The thickness of a film with (001) faces at which the ionisation energy of MgC2 (I4/mmm) reaches 7.702 eV, within 0.005 eV, is sought here by calculations with HSE06@PBE in GPAW 26.7.0. Prior to these calculations, the structures were relaxed with PBE. The settings considered here are restricted to 5.6, 8.4, 11.3 and 14.1 Å.

At 5.6 Å, a value of 7.735 eV is obtained. The first calculation used the setting at one end of the range and gave a value above the target. The search was accordingly restricted to the remaining side, where 11.3 Å yielded 7.648 eV. The target lies between the results at 5.6 Å and 11.3 Å, so 8.4 Å is tried next, giving 7.704 eV. The target of 7.702 eV is thus reached at 8.4 Å, with 7.704 eV.